The task is to find the pressure at which the volume per atom of H4SeCN2 (Pmc2_1) reaches 9.7 Å³, within 0.1 Å³. Calculations with r2SCAN+D3(BJ) in the unnamed code answer it. Settings are fixed in advance. They are 0, 1, 2 and 3 GPa, and runs are possible at these only.

A first calculation at 0 GPa gives 11.6 Å³. So far the result is too high. Since pressure lowers the volume per atom, the search moves to 2 GPa. That run gives 10.1 Å³. The last two runs define a straight line. It meets the target near 2.5 GPa. The run is made at 3 GPa, the nearest setting, and gives 9.7 Å³. This is within the tolerance. The search ends.